To find the biaxial strain in the (0001) plane that gives Zn4SeS3 (P3m1) a mean nearest-neighbour distance of 2.3395 Å within 0.0004 Å, I ran a series of PBEsol calculations with VASP 6.6.1. I could run the calculations only at the following settings: 0, +0.5, +1 and +1.5 %.

I began at +1.5 %, which gave 2.3422 Å.

It is known that stretching a crystal usually moves its atoms apart. Because the current value was too high, this pointed to +0.5 % as the next setting, and the run there gave 2.3368 Å.

A straight line through the last two runs reaches the target at about +1.00 %. The nearest available setting is +1 %, and it gave 2.3396 Å.

Since this value lies within the tolerance, no further runs were needed, and the search took three runs in total.